This study addressed the biaxial strain in the (100) plane required for a volume per atom of 19.635 Å³ in LaPt2SiGe (Pmm2), within 0.040 Å³. The volume per atom was calculated with PET-OMat-S using UPET 0.3.1. Only the settings 0, +1.5, +3 and +4.5 % were available for the calculations.

We started at 0 % and obtained 19.124 Å³. Because stretching a crystal usually gives it more volume and the last result was too low, the search proceeded to +1.5 %. This run gave 19.384 Å³. A straight line through the last two runs reached the target at about +2.9 %. The nearest available setting, +3 %, gave 19.647 Å³. This met the target of 19.635 Å³ within the tolerance, completing the search after three runs.